The biaxial strain in the (0001) plane at which Ni3Se2 (R32) has a maximum zone-centre phonon frequency without LO shift of 306 cm⁻¹ (tolerance 1 cm⁻¹) is determined from a series of LDA calculations with SIESTA. Calculations are available only at -1.5, -1, -0.5 and 0 %.

The search begins at 0 % with a result of 293 cm⁻¹. The value from the first run, taken at the outermost setting, was too low. This left one side of the range open, and -0.5 % was tried next, with the result 298 cm⁻¹. The straight line through the previous two results meets the target at roughly -1.30 %, so the next run is at -1.5 %, the closest setting available. It gives 307 cm⁻¹. This satisfies the tolerance for the target value 306 cm⁻¹, and the search ends after three runs.